### Search over biaxial strain in its plane for the minimum direct gap of Sn3PbSe2S2 (single layer)

At which biaxial strain in its plane does Sn3PbSe2S2 (single layer) have a minimum direct gap of 1.494 eV, within 0.009 eV? To be answered by PBE calculations in VASP 6.6.1. Runs are available only at 0, +1.5, +3 and +4.5 %.

At 0 %: 1.309 eV. Result of the first run is below the target. That run already sat at the limit of the range, so the search can only move one way. +1.5 % gives 1.372 eV.

Estimate by straight line: +4.4 %. Next run at +4.5 %: 1.498 eV. This is within the tolerance around the target of 1.494 eV, so the search ends here after three runs.